The aim is to find the share of Ga replaced by In at which Al2Ga2AsP3 (Pm) has a lattice parameter a of 6.89 Å, within 0.01 Å. Method: PBEsol in VASP. Runs are possible only at the following settings: 0, 25, 50, 75 and 100 %.

First run: 0 %, result 6.74 Å.

Starting at the extreme setting left a value that is too low. Every remaining setting lies on one side. The next run uses 25 % and gives 6.82 Å.

A straight line through the last two runs reaches the target at about 47 %. The nearest available setting is 50 %, which gives 6.89 Å.

Close enough to the target. Search finished after three runs.